For Co (hcp), find the biaxial strain in the (0001) plane at which the in-plane stress comes to 5.378 GPa within 0.500 GPa. Each run is a calculation with PET-OMat-S in UPET. Results can be obtained for -1.6, -0.8, +0.8 and +1.6 %, and for no other settings.

A first calculation at +0.8 % yields 2.845 GPa. Here the value is too low. It is known that more stretching needs more tensile stress, so +1.6 % is chosen next. The run gives 5.579 GPa. This is within the tolerance, so the search ends here.